Setting biaxial strain in the (001) plane to reach a chosen band gap in Mg3Hf2O7 (Cmc2_1)

At which biaxial strain in the (001) plane does the band gap of Mg3Hf2O7 (Cmc2_1) reach 5.01 eV, within 0.04 eV? This is determined here through r2SCAN calculations in VASP. The admissible settings are limited to 0, +1.5, +3 and +4.5 %.

The first run, at 0 %, gives 5.31 eV. An extreme setting was used for the first run, and the resulting value exceeded the target. The remaining settings all lie on one side of it. Of these, +1.5 % came next and gave 5.00 eV.

This lies within the tolerance, and the search ends here. Interpolation between the calculated points gives about +1.45 % for a value of exactly 5.01 eV.